**Locating the pressure that yields a desired lattice parameter a for B6AsN5 (Cm)**

Using UPET 0.3.1 with PET-MAD-S 1.6, we search for the pressure that brings the lattice parameter a of B6AsN5 (Cm) to 10.03 Å within 0.01 Å. Only the settings 0, 4, 8 and 12 GPa are admissible for the calculations.

At 4 GPa, the initial calculation yields 10.07 Å. 8 GPa is chosen next because the value is too high and pressure usually shortens the lattice parameters. This run gives 10.04 Å. This value falls inside the tolerance, which concludes the search.